For MoSi2 (I4/mmm), the strain along [001] under uniaxial stress was varied to bring the minimum optical phonon frequency to 275.51 cm⁻¹, within 0.80 cm⁻¹. Each run was a PET-MAD-S 1.6 calculation in UPET. For this question, the available settings were -2.4, -1.2, 0, +1.2 and +2.4 %, and each run used one of these values.

At 0 %, the first calculation gave 271.75 cm⁻¹. The value was below the target. Since one run could not show the direction, a second run was made at +2.4 %, which gave 256.05 cm⁻¹. The direction was wrong. A run on the other side, at −1.2 %, gave 273.08 cm⁻¹. The change went the right way but fell short of the target, so I went further, to −2.4 %. It gave 275.20 cm⁻¹. This was within the tolerance of the target, so the search ended.